## Finding the biaxial strain in the (010) plane that gives Ge2Bi2Te5 (Cm) a chosen density

We want the biaxial strain in the (010) plane that brings the density of Ge2Bi2Te5 (Cm) to 7.35 g/cm³. A deviation of up to 0.03 g/cm³ is accepted. The runs use PBEsol, in VASP. Calculations can be run at -2, -1, 0, +1 and +2 %, and at no other setting.

Run one, at 0 %, returns 7.08 g/cm³. The current value is too low. It is known that stretching a crystal usually lowers its density. This points towards -1 %, which gives 7.22 g/cm³. A straight line through the last two runs reaches the target at about -1.9 %. The nearest setting available is -2 %. It gives 7.36 g/cm³. The result falls within the tolerance. No further runs are needed.